**Screening crystals of space group Pmn2_1 for a wanted longitudinal speed of sound**

Which of 12 crystals of space group Pmn2_1 has a longitudinal speed of sound of 3.544 km/s, within 0.100 km/s? To answer this, candidates are calculated one after another with PET-OMat-S in UPET. The candidates and their known mean atomic masses are listed in the table.

| candidate | mean atomic mass (u) |
|---|---|
| CuAgAs2S2 | 64.23 |
| Pd2GePb | 123.17 |
| ScNbRu2Si2 | 66.03 |
| NiRuGe2 | 76.26 |
| NiRuSi2 | 53.98 |
| NiIrGe2 | 99.04 |
| HfPtSi2 | 107.44 |
| TiCoGe2 | 63.02 |
| ZrTiN | 51.03 |
| In2SeS | 85.17 |
| CuAgAs2Te2 | 96.08 |
| RuAsN | 63.33 |

For crystals of space group Pmn2_1, earlier results show that a higher mean atomic mass mostly goes with a lower longitudinal speed of sound, and the choice of candidates followed this trend.

The first candidate is ZrTiN, and its longitudinal speed of sound comes out as 7.360 km/s. Too high, so a crystal with a higher mean atomic mass is tried: HfPtSi2, at 107.44 u, which gives 4.444 km/s. Since the value is too high, the next candidate is Pd2GePb, with a higher mean atomic mass of 123.17 u. Its result is 3.493 km/s. This is within the tolerance, and the search ended after three runs with this crystal.